### Searching over biaxial strain in the (10-10) plane for a target volume per atom in Ta2NbN3 (R32)

For Ta2NbN3 (R32) I wanted the biaxial strain in the (10-10) plane at which the volume per atom reaches 11.05 Å³, within 0.03 Å³. I searched for it with r2SCAN calculations in the unnamed code. Runs can be done at -1.6, -0.8, 0, +0.8 and +1.6 % and at no other setting.

At -1.6 %, the first run gave 10.56 Å³. The value so far is too low. Since stretching a crystal usually gives it more volume, I moved to 0 %, which gave 10.80 Å³. Drawing a straight line through the last two results, I expected the target near +1.67 %. The closest setting I could use was +1.6 %, which gave 11.06 Å³. Since this lies within the tolerance, no further runs were needed. The search took three runs in total.

All runs mentioned so far are listed below in the order in which they were run.

```
strain (%)  volume per atom (Å³)
-1.6                       10.56
0                          10.80
1.6                        11.06
```